# Dependence of the film height of GaSbTeSe2 (single layer) on biaxial strain in its plane

At what biaxial strain in its plane does GaSbTeSe2 (single layer) have a film height of 6.408 Å, within 0.020 Å? Calculations with LDA in CP2K 2026.2 answer this. The data cover the settings 0, +1.5, +3 and +4.5 % and no others.

The first run, at 0 %, gives 6.704 Å. Too high a value at the very first setting, which lies at one end of the range, leaves settings on one side only. Of these, +3 % is tried next and gives 6.502 Å. On a straight line through the previous two results the target falls at about +4.4 %. Running at +4.5 %, the nearest setting, gives 6.395 Å. With that, the result lies within the tolerance, and the search stops after three runs.